For AlCu (C2/m), the biaxial strain in the (001) plane is varied until the mean nearest-neighbour distance reaches 2.401 Å within 0.003 Å. Each run is an LDA calculation in GPAW. At present, the runs are limited to -2.4, -1.2, 0, +1.2 and +2.4 %.

At 0 %, the starting run gives 2.422 Å. So far the result is too high, and stretching a crystal usually moves its atoms apart. This points to -1.2 % as the next setting. It gives 2.410 Å. By a linear estimate from the last two runs, the target lies at about -2.1 %. Running at -2.4 %, the nearest available setting, gives 2.399 Å. With the target of 2.401 Å met within the tolerance, the search ends.

All runs from the description above are collected here in the order of execution.

```
strain (%)  mean nearest-neighbour distance (Å)
0                                         2.422
-1.2                                      2.410
-2.4                                      2.399
```